## Finding the biaxial strain in the (001) plane that gives SnO2 (rutile) a desired band gap

For SnO2 (rutile), the biaxial strain in the (001) plane is sought at which its band gap comes to 0.605 eV, within 0.005 eV, by means of PBE calculations performed with GPAW. Calculations are available only at 0, +0.5, +1 and +1.5 %, so the answer can be given only in terms of these settings.

A first calculation at 0 % gives a value of 0.677 eV. The opening run used a setting at the limit of the range, and its value turned out to be too high. This left only one side of the range open, so the search moved on to +0.5 %, where the value was 0.639 eV.

A linear estimate based on the last two runs puts the target near +0.95 %. Since the closest setting available is +1 %, the run is made there, with a result of 0.604 eV. The result is thus within the tolerance, which concludes the search after three runs.